The question is which strain along [100] under uniaxial stress brings the transverse strain of MnCuO2 (P-1) to -0.169 %, within 0.030 %. Calculations with PBEsol in VASP 6.6.1 answer it. Runs are possible only at -1, -0.5, +0.5 and +1 %.

At -1 %, the first result is 0.293 %. So far the result is too high. Since a crystal that is stretched in one direction usually shrinks across it, the next setting is -0.5 %. It gave 0.146 %. Fitting a straight line to the last two points puts the target at about +0.57 %. The run at +0.5 %, the nearest option, gives -0.151 %. This matches the target within the tolerance. The search ends here.